Which thickness of a film with (110) faces gives NaCl (rock salt) a band gap of 4.23 eV, within 0.02 eV? We find out by calculation with PBE in Quantum ESPRESSO. Only the settings 6, 10.1, 14.1 and 18.1 Å are open to us.

The first run, at 18.1 Å, gives 4.32 eV.

The search starts at the edge of the range of settings. That first value is already too high. So every remaining candidate lies on one side. Next comes 10.1 Å. The result is 4.24 eV.

With 4.24 eV at 10.1 Å, the target of 4.23 eV is met. The search ends after two runs.